Using GFN1-xTB in tblite 0.8.0, we search for the biaxial strain in the (0001) plane that gives SiGe5Sn2 (P3m1) a mean nearest-neighbour distance of 2.4948 Å, within 0.0010 Å. The settings available for the runs were -2.4, -1.6, -0.8 and 0 %, and no others.

Our first run is at 0 %, and it comes out at 2.5033 Å. The value so far is too high. Since stretching a crystal usually moves its atoms apart, the next setting should lie on the side that corrects this, so we try −1.6 %, which gives 2.4924 Å. Since the results at −1.6 % and 0 % bracket the target, the next run is at −0.8 %, in between. The result is 2.4976 Å. The results for −1.6 % and −0.8 %, two neighbouring settings, bracket the target of 2.4948 Å, but each lies outside the tolerance. The nearest is the one for −1.6 %, which gives 2.4924 Å. A straight line between the two results crosses the target at about −1.23 %.